# Mean nearest-neighbour distance of GeTe (R3m) as a function of biaxial strain in the (0001) plane

This experiment determines, with PBE in GPAW 26.7.0, the biaxial strain in the (0001) plane at which GeTe (R3m) has a mean nearest-neighbour distance within 0.003 Å of 2.843 Å. Calculations can be carried out at the following settings only: -2.4, -1.2, 0, +1.2 and +2.4 %.

The first run is made at −1.2 % and gives 2.832 Å.

The current result is too low. It is known that stretching a crystal usually moves its atoms apart, so the search moves to +1.2 %, where the value is 2.867 Å.

Estimate (straight line through the last two runs): about −0.4 %. Next run at 0 %, nearest available. Result: 2.849 Å.

Settings −1.2 % and 0 % are neighbours, and the target of 2.843 Å lies between their results. Neither result is acceptable. The closest is that for 0 %, namely 2.849 Å, and linear interpolation between the two suggests the target would be met at about −0.4 %.